The task is to find the share of Sb replaced by P at which GaSb (zinc blende) has a density of 4.2 g/cm³, to within 0.1 g/cm³. The calculations use LDA in CP2K 2026.2. For this question, results exist at 0, 25, 50, 75 and 100 % only.

A first calculation at 0 % yields 5.7 g/cm³. The search began at one boundary of the settings, where the value proved too high. Moving to the only side left, it tries 25 % and finds 5.5 g/cm³.

Since the last step helped but fell short, we move further, to 75 %, where the value is 4.7 g/cm³. The direction was right but the step too short. A run further on, at 100 %, gives 4.2 g/cm³. With 4.2 g/cm³ at 100 %, the target is met, and we stop after four runs.

Each run mentioned above appears in the table below, listed in the order of execution.

| share replaced (%) | density (g/cm³) |
|---|---|
| 0 | 5.7 |
| 25 | 5.5 |
| 75 | 4.7 |
| 100 | 4.2 |